The question is which biaxial strain in the (001) plane brings the volume per atom of YScAl4N6 (Cm) to 9.969 Å³, within 0.006 Å³. It is answered with PET-MAD-S 1.6 in UPET 0.3.1. Values are available at -1.5, -0.75, 0, +0.75 and +1.5 %. Other settings have no entries.

Run 1 is at -0.75 %. The result is 10.007 Å³. Because stretching a crystal usually gives it more volume, a value that is too high calls for a move to -1.5 %. The run with -1.5 % gives 9.972 Å³. This matches the target of 9.969 Å³ within the tolerance. The search stops after two runs.